For RuP2 (Pnnm), a surface energy of 2.749 J/m² is wanted, with a tolerance of 0.003 J/m². The thickness of a film with (100) faces is changed from run to run, and the surface energy is calculated each time with PBEsol in GPAW. Calculations can be run only at the following settings: 5.1, 7.7, 10.2 and 12.8 Å.

The search is started at 7.7 Å, where 2.736 J/m² is obtained.

The result is too low, but with only one run it is not known which way the setting should be changed. A second run is therefore made at 10.2 Å, and 2.740 J/m² is obtained.

The direction of the last step was correct, but a larger change is needed. The calculation is therefore repeated at 12.8 Å, and 2.748 J/m² is found.

At 12.8 Å, 2.748 J/m² is obtained, which is close enough to 2.749 J/m². In total, three runs were needed.